**Selecting by mean nearest-neighbour distance among crystals that contain tungsten**

The task is to identify, from 10 crystals that contain tungsten, a crystal whose mean nearest-neighbour distance equals 2.7350 Å within 0.0300 Å. I proceed candidate by candidate, calculating the mean nearest-neighbour distance with r2SCAN in VASP.

The table below gives the mean atomic mass of every candidate, which was known before the search began.

```
candidate  structure  mean atomic mass (u)
Zr4W3N7         C2/m                  72.5
WMoS6           P4mm                  59.0
HfTa2WC4         R3m                  96.5
WMo2            Fmmm                 125.2
TiTaWMo         Pmmn                 127.2
WSi2GeO8          P3                  36.7
Ca3WO6        P2_1/c                  40.0
TaNbWC3         I4mm                  82.3
TiVWN3          Imm2                  54.1
TiRuW2O8          Cm                  53.7
```

Among crystals that contain tungsten, a higher mean atomic mass has mostly gone together with a larger mean nearest-neighbour distance in earlier results, and I let this guide my choice.

For TiVWN3, the first candidate, I obtain 2.0645 Å. Since the value falls short of the target, the next candidate should have a higher mean atomic mass. I chose WMo2 (125.2 u) and obtained 2.7365 Å. With this, I have found the crystal sought. The search took two runs.